At which uniaxial strain along z does the energy above the undeformed crystal of SnO2 (rutile) reach 9.1 meV/atom, within 0.7 meV/atom? Calculations with PBE in the unnamed plane-wave code answer this. We can run at -3, -2.4, -1.8, -1.2 and -0.6 % and at no other setting.

The run at -0.6 % comes first and gives 0.6 meV/atom.

With the value too low and given that the energy rises as the crystal is deformed further, the search continues at -1.8 %: 5.0 meV/atom.

Continuing in the same direction to -2.4 % gives 9.0 meV/atom, since the last step was not enough.

That matches 9.1 meV/atom within tolerance, so the search stops here, after three runs.

The table lists every run above in order.

| strain (%) | energy above the undeformed crystal (meV/atom) |
|---|---|
| -0.6 | 0.6 |
| -1.8 | 5.0 |
| -2.4 | 9.0 |